We want the biaxial strain in the (100) plane at which Si3GeSeN4O (P1) has an effective electron mass of 0.701 mₑ, give or take 0.002 mₑ. I used PBE in VASP 6.6.1 to find it. The crystal structures had been relaxed beforehand with r2SCAN, a different method from the one used here. Any run would have to use one of -1.5, -0.75, +0.75 and +1.5 %.

I started at -1.5 %. That gives 0.706 mₑ. Since the first run already used a setting at the end of the range, there was nowhere to go but back. Its value had been too high. I moved to -0.75 %. That run gives 0.701 mₑ. This is close enough to 0.701 mₑ. The search ends after two runs.